At which biaxial strain in the (010) plane does the effective hole mass of Ca2TiPtO6 (C2/m) reach 2.71 mₑ, to within 0.01 mₑ? Calculations with PBEsol in VASP answer the question. The available runs cover -1, -0.5, 0 and +0.5 % and nothing in between.

The first run, at 0 %, gives 2.76 mₑ. To see which way the value moves after a first result that is too high, we add a run at +0.5 % and obtain 2.84 mₑ.

A linear estimate based on the last two runs lands at about -0.31 %, so the next run uses -0.5 %, the nearest available setting. It gives 2.73 mₑ. The result is closer, but not yet at the target, so we continue to -1 % and get 2.71 mₑ. The value meets the target of 2.71 mₑ within the tolerance. The search is complete after four runs.